Memo: band gap requirement and candidate selection among crystals of four elements

To find which of 15 crystals of four elements reaches a band gap of 3.846 eV (within 0.100 eV), candidates were run one by one with LDA in GPAW. The table below lists the formation energy of each candidate, taken from earlier calculations.

<table>
<tr><th>candidate</th><th>structure</th><th>formation energy (eV/atom)</th></tr>
<tr><td>Mg2GePBr3</td><td>P4/mmm</td><td>-1.0086</td></tr>
<tr><td>Sr2ZrHfO6</td><td>I4/m</td><td>-3.7046</td></tr>
<tr><td>SrHfMn2Ga10</td><td>Pmmm</td><td>-0.2391</td></tr>
<tr><td>AlGa3In2As6</td><td>Cm</td><td>-0.2894</td></tr>
<tr><td>In3Au2Pd2Sn</td><td>Amm2</td><td>-0.3666</td></tr>
<tr><td>GaInAsP</td><td>R3m</td><td>-0.2731</td></tr>
<tr><td>Ba2LaTaO6</td><td>P4/mmm</td><td>-3.1426</td></tr>
<tr><td>BaCaVO4</td><td>I4mm</td><td>-3.0251</td></tr>
<tr><td>TaNb2Ru2W</td><td>P4mm</td><td>-0.1905</td></tr>
<tr><td>CaGaGeH</td><td>P3m1</td><td>-0.5330</td></tr>
<tr><td>CoCuSnBi</td><td>P3m1</td><td>-0.0013</td></tr>
<tr><td>BaCdSbF</td><td>P4/nmm</td><td>-1.8975</td></tr>
<tr><td>SrHf2PbO6</td><td>Amm2</td><td>-3.2535</td></tr>
<tr><td>Ba2ZrTiO6</td><td>Amm2</td><td>-3.5757</td></tr>
<tr><td>Mg6ZnCdSe8</td><td>Cmmm</td><td>-1.0681</td></tr>
</table>

For crystals of four elements, earlier results link a higher formation energy to a smaller band gap in most cases. The choice of candidates follows that trend.

Run 1: BaCdSbF, with 0.159 eV. Too low. Moving to a lower formation energy, the next candidate is Ba2ZrTiO6 (-3.5757 eV/atom), which gives 2.676 eV. The value is below target. A lower formation energy should help, so Sr2ZrHfO6 (formation energy -3.7046 eV/atom) was run next and gives 3.896 eV. Target of 3.846 eV met. This crystal is the one the search was after.